Finding a crystal with a target maximum atomic spin moment among single layers

The question is which of 13 single layers has a maximum atomic spin moment of 2.89 μB, within 0.10 μB. The maximum atomic spin moment is calculated for one candidate at a time with LDA in VASP.

The mean nearest-neighbour distance values below come from earlier calculations, one for each candidate.

```
candidate   mean nearest-neighbour distance (Å)
VCoS2Br2                                 2.3036
ZrVP2Cl2                                 2.4014
CrCl3                                    2.2961
Ce2TeI2                                  3.0945
FeCl2                                    2.3936
TiCrCl6                                  2.3255
MnSnP2SeS5                               2.1791
MnSnP2Se6                                2.3264
Zr2VSe6                                  2.5359
HfVSeS3                                  2.3939
MnSnP2S6                                 2.1675
NiSnCl2O2                                2.1494
CrSBr                                    2.3751
```

To choose the next candidate, it helps that for single layers a larger mean nearest-neighbour distance has mostly gone with a smaller maximum atomic spin moment in earlier results. The first candidate is MnSnP2SeS5, with a maximum atomic spin moment of 4.04 μB. The value is above the target. A crystal with a larger mean nearest-neighbour distance is needed, so I took CrSBr (mean nearest-neighbour distance of 2.3751 Å), and it gives 2.80 μB. With this result the crystal counts as a match for 2.89 μB, and no further candidates need to be checked.